Calculations with SevenNet-0 in SevenNet show at which biaxial strain in the (001) plane the density of TaNbO5 (Pmn2_1) comes to 5.920 g/cm³, within 0.020 g/cm³. The calculations can be done at -3, -1.5, 0, +1.5 and +3 % only.

The search begins at 0 %, with a result of 5.825 g/cm³.

A value that is too low calls for a change of setting. Since stretching a crystal usually lowers its density, the change went toward -3 %. This gave 6.026 g/cm³.

The last two runs define a straight line. It meets the target near -1.4 %. The nearest setting we can use is -1.5 %, which gives 5.926 g/cm³.

This is close enough to the target of 5.920 g/cm³. The search stops here.